Screening crystals that contain boron for a target bulk modulus

Which of these 12 crystals that contain boron has a bulk modulus of 169.36 GPa, within 5.00 GPa? The bulk modulus is calculated with PET-OMat-S in UPET 0.3.1, one candidate at a time.

Earlier calculations give the mean nearest-neighbour distance of each candidate, listed below.

| candidate | structure | mean nearest-neighbour distance (Å) |
|---|---|---|
| FeMoB8 | C2/m | 1.82 |
| Al2B2AsP3 | Amm2 | 2.14 |
| AlBSbAs | Pm | 2.28 |
| Al5BP6 | Cm | 2.21 |
| MnCrFe8Si2B4 | I4/m | 2.11 |
| Al2B2PN3 | P3m1 | 1.71 |
| HgGeB2C | Pmn2_1 | 1.95 |
| Sc2Al4GaBN8 | I-4m2 | 1.85 |
| Zr6SiSnB | P-62c | 2.76 |
| ScGaB2O6 | R-3 | 1.53 |
| Al2InB3SbAs5 | Cm | 2.23 |
| AlBP2 | P3m1 | 2.09 |

The choice is guided by earlier results for crystals that contain boron, where the bulk modulus is mostly lower when the mean nearest-neighbour distance is larger.

The first candidate is HgGeB2C, with a bulk modulus of 83.84 GPa.

Since that is too low, we pick ScGaB2O6, whose mean nearest-neighbour distance is smaller at 1.53 Å. Its result is 170.72 GPa.

This is the crystal the search was after, found after two runs.